### The mean nearest-neighbour distance of Zr3Hf2O10 (R-3m) as a function of pressure

For Zr3Hf2O10 (R-3m), the mean nearest-neighbour distance depends on the pressure. We look for the setting that gives 2.1755 Å, within 0.0008 Å, using PET-MAD-S 1.6+D3(BJ) in UPET 0.3.1. Runs can only be made at 0, 2, 4 and 6 GPa.

A first calculation at 6 GPa gives 2.1699 Å.
Here the result is too low. Since pressure usually brings the atoms closer together, we can tell where to look rather than guess. The next run uses 2 GPa, and it yields 2.1802 Å.
From the last two points, a straight line predicts the target at roughly 3.8 GPa. At 4 GPa, the nearest available setting, we get 2.1750 Å.
This meets the target of 2.1755 Å within the tolerance. The search took three runs.